At which biaxial strain in the (11-20) plane does CuAg (P3m1) have a density of 9.91 g/cm³, within 0.01 g/cm³? This is determined with r2SCAN calculations in VASP 6.6.1. Permitted settings for the runs are -2.25, -1.5, -0.75 and 0 %. Intermediate values are not available.

A first calculation at 0 % yields 9.74 g/cm³. Stretching a crystal usually lowers its density. As the value is too low, -0.75 % is the next setting to try. It gives 9.80 g/cm³. From a straight line through the last two points, the target lies near -2.12 %. At -2.25 %, the nearest setting, the result is 9.91 g/cm³. The target is met within the tolerance, which ends the search.